**NiCu (R-3m): the biaxial strain in the (0001) plane at which a target Fermi velocity is reached**

This page records a search for the biaxial strain in the (0001) plane that gives NiCu (R-3m) a Fermi velocity of 3.315 ×10⁵ m/s, within 0.020 ×10⁵ m/s. All runs were made with PBEsol in GPAW. The runs are restricted to -2, -1, 0, +1 and +2 %.

First, -2 % is tried. This gives 3.777 ×10⁵ m/s. Too high a value was returned by the first run, made at an extreme setting. This left settings on a single side, of which -1 % was taken next. It gave 3.650 ×10⁵ m/s. The linear estimate from the last two runs is about +1.6 %. At +2 %, the closest setting available, 3.318 ×10⁵ m/s is obtained. The target of 3.315 ×10⁵ m/s is reached within the tolerance. No further settings were tried.